Among 11 crystals of four elements, the task is to find one with a formation energy of −1.1887 eV/atom, within 0.1000 eV/atom. The formation energy is calculated with LDA in VASP 6.6.1, one candidate at a time. The following table gives the mean nearest-neighbour distance of the candidates, based on earlier calculations.

| candidate | structure | mean nearest-neighbour distance (Å) |
|---|---|---|
| SnGeSiC | P3m1 | 2.18 |
| Zr2TeSeS2 | P3m1 | 2.65 |
| GaSiGeO6 | P2 | 1.66 |
| ZnCd3Se2S2 | Cmm2 | 2.42 |
| Sr2TiSnO6 | P4/mmm | 2.11 |
| CdPbTeSe | R3m | 2.92 |
| Mg2PbPBr3 | P4/mmm | 2.81 |
| In2Au2Se3S | C2 | 2.45 |
| Ba2TiSi2O8 | P4bm | 1.78 |
| Zn2Co4AgAu | P2_1/m | 2.49 |
| SiGeN2O | P2_1 | 1.69 |

Since earlier results for crystals of four elements mostly pair a larger mean nearest-neighbour distance with a higher formation energy, the mean nearest-neighbour distance of each candidate serves as a guide to its formation energy.

We start with Sr2TiSnO6, which gives −3.0924 eV/atom.

Since the value is too low, the next choice is Mg2PbPBr3, with a larger mean nearest-neighbour distance of 2.81 Å. The result is −0.9995 eV/atom.

From the last two results, a straight line reaches the target at a mean nearest-neighbour distance of roughly 2.75 Å. The remaining candidate closest to this is Zr2TeSeS2, at 2.65 Å, and it gives −1.2311 eV/atom.

This crystal meets the requirement, and the search ends here.